We look for a crystal among 11 crystals of space group I-42d with a maximum zone-centre phonon frequency without LO shift of 275.46 cm⁻¹, to within 30.00 cm⁻¹. Each run covers one candidate, with r2SCAN in the unnamed plane-wave code.

The mean atomic mass of each candidate is already known:

```
candidate,mean atomic mass (u)
Si2PbN4,46
CuPN2,31
AlCuTe2,86
NaGaS2,39
GeSnP2,63
LiAlTe2,72
ZnBeS2,35
Hg2SeS,128
Mg2SeS,40
CuBiS2,84
GaCuS2,49
```

The choice is guided by earlier results for crystals of space group I-42d: there, a higher mean atomic mass mostly means a lower maximum zone-centre phonon frequency without LO shift. Run 1, AlCuTe2: 319.30 cm⁻¹. The result is above the target, so the next candidate has a higher mean atomic mass. Hg2SeS, at 128 u, gives 258.83 cm⁻¹. Hg2SeS meets the target with 258.83 cm⁻¹, after two runs.